Target: in-plane stress of Si3Ge2SnC2 (Pmm2) equal to 4.598 GPa within 0.400 GPa, varying biaxial strain in the (100) plane. Method PBEsol, code VASP 6.6.1. There are no runs outside -2.4, -1.2, +1.2 and +2.4 %, so intermediate settings cannot be checked.

The initial calculation at −1.2 % gives −2.430 GPa. The value so far is too low. Since more stretching needs more tensile stress, the next setting to try is +1.2 %, which gives 2.391 GPa. A straight line through the last two runs hits the target at about +2.3 %. The nearest available setting is +2.4 %, which gives 4.565 GPa. That is within the tolerance of the target, so the search stops here after three runs.